# Which of the crystals of four elements has the wanted elastic constant C11

We have 14 crystals of four elements. We want one whose elastic constant C11 is 238.45 GPa, give or take 10.00 GPa. Candidates are calculated one by one with PET-OMat-S in UPET 0.3.1.

Earlier calculations give the volume per atom of each candidate. They are listed below.

```
candidate           volume per atom (Å³)
FeCuGe2O6 (R3)                    10.378
BaSrIn4Bi4 (P-3m1)                38.631
Mg6Zn2GaN (P4/mmm)                20.757
GdMgHgPt (F-43m)                  21.471
SnPbSeS (R3m)                     27.498
Sr2GaBiO6 (Fm-3m)                 13.739
AuSnTeSe (R3m)                    25.663
MnCo2RuSi2 (P-3m1)                11.730
TiTaMn2O6 (R3)                    11.787
Mg3Hg3Te5Se (P3m1)                34.406
TiTaNbC3 (I4mm)                   10.990
Al2In3P4N (R3m)                   21.997
Ag6WSiO8 (R3)                     15.961
DyCo2GeSn (I4mm)                  17.670
```

Earlier results for crystals of four elements show a pattern. Those with a larger volume per atom mostly have a lower elastic constant C11. This guides our choice.

1. The first candidate is SnPbSeS. Its elastic constant C11 comes out at 68.02 GPa.
2. That is too low. So we pick a crystal with a smaller volume per atom: Ag6WSiO8, whose volume per atom is 15.961 Å³. It gives 56.67 GPa.
3. The result for Ag6WSiO8 moved away from the target, against the rule of thumb. So the volume per atom is not all that counts. We carry on. A smaller volume per atom should bring the value up. So we try TiTaNbC3, at 10.990 Å³. The result is 514.62 GPa.
4. The last two results, joined by a straight line, point to a volume per atom of roughly 13.988 Å³. Next: Sr2GaBiO6 (13.739 Å³), result 222.62 GPa.
5. Drawing a straight line through the last two results suggests a volume per atom of about 13.590 Å³. Next is TiTaMn2O6, which comes nearest with 11.787 Å³. It returns 239.77 GPa.

That is the crystal we wanted. It took five runs.